We look for the strain along [001] under uniaxial stress at which ZrTiTe4 (P2/m) has a transverse strain of 0.46 %. A difference of 0.04 % is allowed. The runs use r2SCAN+D3(BJ) in VASP 6.6.1. Only a fixed set of settings can be used. These are -2, -1, +1 and +2 %.

At -1 %, the first run gives 0.22 %. From physics we know that a crystal that is stretched in one direction usually shrinks across it. The current value is too low, so we move to -2 %. The result is 0.44 %. The result lies within the tolerance of the target value. We stop.